# Tuning the density of CoWP (Pnma) by biaxial strain in the (001) plane

Here we look for the biaxial strain in the (001) plane at which the density of CoWP (Pnma) equals 12.26 g/cm³, within 0.01 g/cm³, based on PBE calculations in VASP 6.6.1. Runs are available only at the following settings: -0.5, 0, +0.5 and +1 %.

At 0 %, the starting point, the result is 12.41 g/cm³. The value so far is too high. Since stretching a crystal usually lowers its density, the next setting to try is +0.5 %, and it gives 12.34 g/cm³. From a straight line through the two latest results, the target should be reached at roughly +1.07 %. At +1 %, the nearest setting available, the result is 12.26 g/cm³. This is close enough to 12.26 g/cm³, so no further runs are needed.